The task is to find which of 13 crystals of space group Pna2_1 has a minimum optical phonon frequency of 136.5 cm⁻¹, to within 7.0 cm⁻¹. The minimum optical phonon frequency is calculated for one candidate at a time with PBEsol in VASP.

Earlier calculations give the following values of volume per atom for the candidates.

```
candidate  volume per atom (Å³)
CdP2                       22.9
SiO2                       15.2
LiInSe2                    25.9
NaInS2                     26.7
LiGaO2                     10.8
ZnSiN2                     10.3
MgSiN2                     10.7
ZnGeN2                     11.3
MgGeN2                     11.8
BeSiN2                      8.4
MgSnN2                     13.9
AlAgO2                     12.6
MgSiAs2                    23.5
```

Past results for crystals of space group Pna2_1 suggest that a larger volume per atom mostly means a lower minimum optical phonon frequency, and this is used to guide the search.

First candidate: MgSnN2, giving a minimum optical phonon frequency of 107.9 cm⁻¹. Next comes ZnGeN2, chosen for its smaller volume per atom of 11.3 Å³ because the last result was too low, and it yields 125.7 cm⁻¹. From the last two results, a linear estimate puts the target at a volume per atom of roughly 9.7 Å³. Among those left, ZnSiN2 is nearest with 10.3 Å³. It yielded 139.9 cm⁻¹. This is the crystal sought, and the search ends after three runs.